Sought: the biaxial strain in its plane at which the ionisation energy of WMoS4 (single layer) reaches 5.79 eV, within 0.01 eV. This is answered by calculations with PBE in CP2K. Runs are restricted to the settings 0, +1, +2 and +4 %.

First, 0 % is tried, giving 5.86 eV. An extreme setting was used first and produced a result above the target. Only one side of the range is left to search. +2 % gave 5.72 eV. A straight line through the two latest results meets the target at about +1.0 %. The setting +1 % is taken as nearest and gives 5.79 eV. With this, the target of 5.79 eV is matched within the tolerance. The search ends here.